Finding the pressure that gives AlMoB (Cmcm) a chosen lattice parameter c

The aim is a lattice parameter c of 3.0931 Å for AlMoB (Cmcm), within 0.0030 Å, and the setting to vary is the pressure. Each run is a PBEsol calculation in GPAW 26.7.0. I can only run the calculation at 0, 5, 10 and 15 GPa, so I will restrict the search to these settings.

To start, I take 15 GPa and get 3.0380 Å. Since the value is too low and pressure usually shortens the lattice parameters, I shift to 5 GPa. The result there is 3.0724 Å. A linear estimate based on the last two runs points to about −1.0 GPa. At 0 GPa, the nearest available setting, the result is 3.0918 Å. This is close enough to the target of 3.0931 Å, and the search ends after three runs.